At which biaxial strain in the (001) plane does the mean nearest-neighbour distance of Hf3TiC4 (Pmmm) reach 2.252 Å, within 0.002 Å? We answer this with PET-OMAD-S calculations in UPET. The choice of settings is limited to -2, -1, 0, +1 and +2 %.

The first run, at 0 %, gives 2.248 Å.

So far the result is too low. We know that stretching a crystal usually moves its atoms apart. This points to +1 % as the next setting, which gives 2.258 Å. No available setting meets the target of 2.252 Å. It lies between the results for the neighbouring settings 0 % and +1 %, but both miss the tolerance. The best of the two is 0 %, which gives 2.248 Å. Linear interpolation places the target near +0.4 %.